## Picking one of the sheets that contain hafnium by its work function

We have 9 sheets that contain hafnium. We want one with a work function of 5.57 eV, give or take 0.03 eV. Each candidate is calculated in turn with rVV10 in the unnamed plane-wave code.

Previous calculations already give one property for each candidate. That property is the mean nearest-neighbour distance. The table shows it.

```
candidate,form,mean nearest-neighbour distance (Å)
Hf3TaSe6S2,2 layers,2.6159
Hf3TiTe8,single layer,2.8698
HfTiSe4,3 layers,2.6182
HfTi2Se6,2 layers,2.6064
Hf2Te3S,2 layers,2.7270
ZrHfTe2Se2,2 layers,2.7773
HfSnTe2Se2,2 layers,2.8170
HfTaNb2S8,single layer,2.4982
ZrHfV2Se8,single layer,2.5937
```

Among sheets that contain hafnium, a larger mean nearest-neighbour distance mostly goes with a smaller work function. Earlier results show this. It guides which candidate to try next.

We calculate ZrHfTe2Se2 first. Its work function is 5.11 eV.

We are below the target. We pick a crystal with a smaller mean nearest-neighbour distance. That is HfTi2Se6, with 2.6064 Å, and it gives 5.43 eV.

Linear estimate from the last two results: mean nearest-neighbour distance about 2.5316 Å. Closest remaining candidate HfTaNb2S8 (2.4982 Å) gives 5.62 eV.

The last result is too high. So the next candidate has a larger mean nearest-neighbour distance: ZrHfV2Se8, at 2.5937 Å. It gives 5.58 eV.

This is the crystal we were looking for. Its result matches the target, 5.57 eV.